Which of 14 crystals of space group C2/m that contain oxygen has a minimum direct gap of 3.8 eV, within 0.1 eV? We calculate the minimum direct gap with PBE in CP2K, one candidate at a time.

The table below lists the formation energy for every candidate, taken from earlier calculations.

```
candidate  formation energy (eV/atom)
Al4GeO8                        -2.636
YAlSi2O7                       -2.975
HfSiSn2O8                      -2.174
Y2O3                           -3.539
TiSiSn2O8                      -2.025
Lu2Sn2O7                       -2.308
MgMoPb2O6                      -1.797
SrCa3O4                        -2.863
Mg2Zn3O5                       -1.785
TiO2                           -3.051
Hf2In2O7                       -2.536
SiGeSn2O8                      -1.638
HfCdCu2O4                      -1.709
LiNbO3                         -2.517
```

The choice of the next candidate follows a trend seen in earlier results for crystals of space group C2/m that contain oxygen: a higher formation energy mostly comes with a smaller minimum direct gap.

For Y2O3, our first candidate, the calculation yields 4.2 eV. Too high a value calls for a higher formation energy. With -2.975 eV/atom, YAlSi2O7 fits, and its calculation yields 4.8 eV. Here YAlSi2O7 departs from the expected trend and moves away from the target, so more than the formation energy matters. The search continues. We are above the target and move to LiNbO3, whose formation energy of -2.517 eV/atom is higher. This gives 3.8 eV. With this crystal the search reaches its goal. It takes three runs in all.